Formation energy of crystals that contain titanium and selection of a candidate

This search concerns 14 crystals that contain titanium, of which one with a formation energy within 0.1000 eV/atom of -2.4088 eV/atom is to be found. Each candidate is evaluated separately in SIESTA with revPBE. The mean atomic mass is known for all candidates, as shown in the table.

```
candidate           mean atomic mass (u)
TiO2 (Pbcn)                           27
Ba2TiNbO6 (P4/mmm)                    51
TiSiO4 (Cmmm)                         23
SrCaTi2O6 (Cmcm)                      32
TiO2 (Pnma)                           27
Ba2TiPbO6 (P4/mmm)                    63
TiNi (P4/nmm)                         53
ZrTi2NiSi4 (Pm)                       45
BaTi3Pb2O9 (Cmmm)                     56
Ti3NbN4 (P4/mmm)                      37
HfTiSi2Ge2 (F222)                     71
TiZn2Ni2Au (P4mm)                     82
Ba2TiSnO6 (Fm-3m)                     54
Ti3NiSi8 (Cmmm)                       36
```

Among crystals that contain titanium, a higher mean atomic mass has mostly been found together with a higher formation energy in earlier results, and the search is guided accordingly. Starting with Ba2TiNbO6, a value of -2.9669 eV/atom was obtained. To bring the value up, the next pick had a higher mean atomic mass. It was BaTi3Pb2O9, whose mean atomic mass was 56 u, and the result was -2.5162 eV/atom. As the last result is too low, Ba2TiPbO6, with a higher mean atomic mass (63 u), was calculated next and gave -2.3704 eV/atom. With this result inside the tolerance, the search among the crystals was concluded after three runs.